# Finding the biaxial strain in the (001) plane that gives ZrHfN2 (P4/mmm) a set density

At which biaxial strain in the (001) plane does the density of ZrHfN2 (P4/mmm) come to 10.199 g/cm³, within 0.020 g/cm³? We find out with PW91 in Quantum ESPRESSO 7.5. The runs exist for -0.8, 0, +0.8 and +1.6 %, and for no other settings.

Run one uses 0 % and yields 10.370 g/cm³.

Here stretching a crystal usually lowers its density. Our result is too high, so +1.6 % is the sensible next step. It yields 10.121 g/cm³.

A straight line through the last two runs reaches the target at about +1.10 %. The nearest available setting is +0.8 %. It gives 10.245 g/cm³.

The target of 10.199 g/cm³ sits between the results of +0.8 % and +1.6 %, two adjacent settings. Neither is close enough. So the search stops here. The nearer one is +0.8 %, which gives 10.245 g/cm³. A straight line between them meets the target at about +1.10 %.

The table below gives the runs in the sequence they were made.

```
strain (%)	density (g/cm³)
0	10.370
1.6	10.121
0.8	10.245
```